### Ge7C (C2/m): density as controlled by biaxial strain in the (001) plane

The question addressed here is what biaxial strain in the (001) plane gives Ge7C (C2/m) a density of 5.30 g/cm³, to within 0.01 g/cm³. Each step is a calculation with PBEsol, carried out in GPAW. The available settings are limited to 0, +0.75, +1.5 and +2.25 %.

A first calculation at 0 % returns 5.44 g/cm³. It is known that stretching a crystal usually lowers its density. As the value at this point was too high, +1.5 % was chosen next and returned 5.33 g/cm³.

The last two runs, joined by a straight line, point to about +1.91 %. Taking the nearest available setting, +2.25 %, gives 5.28 g/cm³. Neither +1.5 % nor +2.25 % gives a result within the tolerance, although 5.30 g/cm³ lies between them. Of the two, +2.25 % is nearer, with 5.28 g/cm³. A linear estimate between the two results puts the target at about +1.95 %.